Which of the crystals that contain hafnium has the density we want?

I look among 14 crystals that contain hafnium for one with a density of 7.7 g/cm³, within 0.2 g/cm³. Each candidate is calculated separately with r2SCAN in VASP. The following table gives the known mean atomic mass of every candidate.

\begin{tabular}{lr}
\hline
candidate & mean atomic mass (u) \\
\hline
Hf5InN6 (C2/m) & 90.94 \\
HfZn4SiO8 (I-4) & 42.58 \\
ZrHfTiNbSi4 (Pm) & 65.35 \\
Ba2HfNbO6 (Fm-3m) & 64.21 \\
HfAg2PbO4 (P-6m2) & 83.18 \\
HfSn3O8 (C222) & 55.22 \\
MgHfTiO5 (Amm2) & 41.33 \\
Hf2TiWC4 (C2/m) & 79.59 \\
Hf2Nb2Mo2C5 (Cm) & 72.25 \\
HfNb2MoAs4 (Pmm2) & 94.99 \\
HfAlGaMoO8 (Cm) & 41.59 \\
Hf2SiGeO8 (Cmmm) & 48.81 \\
Hf3Nb5C8 (Amm2) & 68.51 \\
HfAg3 (Cu3Au type) & 125.53 \\
\hline
\end{tabular}

Among crystals that contain hafnium, earlier results show that a higher mean atomic mass mostly comes with a higher density. So I use the mean atomic mass to decide which candidate to try.

1. My first calculation is for HfNb2MoAs4, which gives 8.9 g/cm³.
2. Since the value is too high, I move to Hf2TiWC4, whose mean atomic mass is lower at 79.59 u. The result is 11.7 g/cm³.
3. The rule of thumb fails for Hf2TiWC4, whose result moved away from the target. Clearly mean atomic mass does not decide everything. I continue. I need a lower value, so I go to a crystal with a lower mean atomic mass. For MgHfTiO5, with 41.33 u, I get 5.6 g/cm³.
4. I draw a straight line through the last two points and read off a mean atomic mass of about 54.50 u. Among those left, HfSn3O8 (55.22 u) is nearest, and I get 6.7 g/cm³.
5. A straight line through the last two results puts the target at a mean atomic mass of about 67.85 u. Of the candidates left, Hf3Nb5C8 comes nearest (68.51 u), and it gives 9.8 g/cm³.
6. The last two results, joined by a straight line, point to a mean atomic mass of about 59.51 u. I pick Ba2HfNbO6, the nearest remaining candidate with 64.21 u, which gives 7.6 g/cm³.

With this result I have found the crystal I was looking for.